The search covers 12 crystals that contain indium, of which one with a volume per atom of 27.7 Å³, to within 0.7 Å³, is required. Each candidate is calculated individually with WC in GPAW. The following table lists the candidates together with their known mean atomic mass.

```json
[
  {"candidate": "AlInO3", "structure": "P6_3/mmc", "mean atomic mass (u)": 38.0},
  {"candidate": "In3As2P", "structure": "P3m1", "mean atomic mass (u)": 87.5},
  {"candidate": "InN", "structure": "rock salt", "mean atomic mass (u)": 64.4},
  {"candidate": "In4SbP3", "structure": "Amm2", "mean atomic mass (u)": 84.2},
  {"candidate": "Al5InN6", "structure": "P2/m", "mean atomic mass (u)": 27.8},
  {"candidate": "HfInIrRu", "structure": "F-43m", "mean atomic mass (u)": 146.7},
  {"candidate": "YGa2InO6", "structure": "R3", "mean atomic mass (u)": 43.9},
  {"candidate": "GaIn3SbP3", "structure": "R3m", "mean atomic mass (u)": 78.6},
  {"candidate": "AlIn2Sb2As", "structure": "I-4m2", "mean atomic mass (u)": 95.8},
  {"candidate": "GaInAsP", "structure": "Pmm2", "mean atomic mass (u)": 72.6},
  {"candidate": "LiInSe", "structure": "P4/mmm", "mean atomic mass (u)": 66.9},
  {"candidate": "AlInAsP", "structure": "Pmm2", "mean atomic mass (u)": 61.9}
]
```

Earlier results for crystals that contain indium show that those with a higher mean atomic mass mostly have a larger volume per atom, and this guides the choice of candidates.

The first calculation, for GaInAsP, gives a volume per atom of 24.1 Å³. Being too low, this value points to a crystal with a higher mean atomic mass. In3As2P, with 87.5 u, is calculated next and gives 27.1 Å³. This crystal is therefore the one sought, and the search ends.